The pressure is sought at which AlB3N4 (Imm2) has a minimum direct gap of 2.672 eV, to within 0.005 eV. The minimum direct gap is calculated with PBE+D3(BJ) using VASP 6.6.1. Runs can be performed at 0, 0.5, 1, 1.5 and 2 GPa, and at no other setting.

At 1.5 GPa, the first run yields 2.682 eV. Too high so far. The direction cannot be inferred from a single run, so the next run is at 2 GPa, with a result of 2.657 eV. The search ends without a match. The settings 1.5 GPa and 2 GPa are adjacent, and their results bracket the target of 2.672 eV, yet both fall outside the tolerance. The closest result, 2.682 eV, belongs to 1.5 GPa. A straight line between the two results meets the target at approximately 1.70 GPa.